**Screening crystals that contain caesium for a wanted volume per atom**

Among 12 crystals that contain caesium, the goal is a volume per atom of 31.02 Å³, within 0.90 Å³. Candidates are calculated individually with MS2 using GPAW.

For each candidate, the known mean atomic mass is given in the following table.

```
candidate	mean atomic mass (u)
CsCuI3 (P6_3/mmc)	115.4
CsK2Bi (Heusler)	105.0
CsCl (CsCl type)	84.2
CsCuCl3 (P6_3/mmc)	60.6
CsI (CsCl type)	129.9
CsCl (rock salt)	84.2
Cs2SiF6 (Fm-3m)	45.3
CsCl (zinc blende)	84.2
CsLi3S2 (P-3m1)	36.3
CsBr (CsCl type)	106.4
CsPbI3 (cubic perovskite)	144.2
Cs2AlGaS4 (C2)	61.3
```

To choose the next candidate, it helps that for crystals that contain caesium a higher mean atomic mass has mostly gone with a larger volume per atom in earlier results. For the first calculation I took CsI. The result is 49.43 Å³. Since the result is too high, I moved to a crystal with a lower mean atomic mass, namely Cs2AlGaS4 (61.3 u), which gives 31.47 Å³. That is within tolerance, so this crystal is the answer to the search.